The band gap across crystals of space group R-3 and the search for a target value

Which of 14 crystals of space group R-3 has a band gap of 3.90 eV, within 0.20 eV? The band gap is calculated for one candidate at a time with PBEsol in CP2K.

The table below lists the formation energy of the candidates, as obtained in earlier calculations.

```
candidate	formation energy (eV/atom)
SrCaC2O6	-2.301
TaNbAg2O6	-1.992
ScGaO3	-2.745
AlGaSe3	-0.587
ScInO3	-2.523
Li2MoGeO6	-1.940
ScAlO3	-3.304
Na2NbBiO6	-1.801
AlGaS3	-0.866
CaMnC2O6	-1.900
Na2TaOsO6	-2.074
La4Zr3O12	-3.501
LiNbO3	-2.599
La2ScAlO6	-3.458
```

Earlier results for crystals of space group R-3 show a tendency for the band gap to be smaller when the formation energy is higher. This is used to guide the selection.

Starting with CaMnC2O6, we obtain a band gap of 2.32 eV.

The value falls short of the target, so we turn to a lower formation energy and calculate ScGaO3 (−2.745 eV/atom), which yields 4.26 eV.

The last two results define a straight line that reaches the target at a formation energy of about −2.588 eV/atom. The nearest candidate still available is LiNbO3, with −2.599 eV/atom, and its result is 3.92 eV.

With this result, the crystal sought has been found, after three runs in total.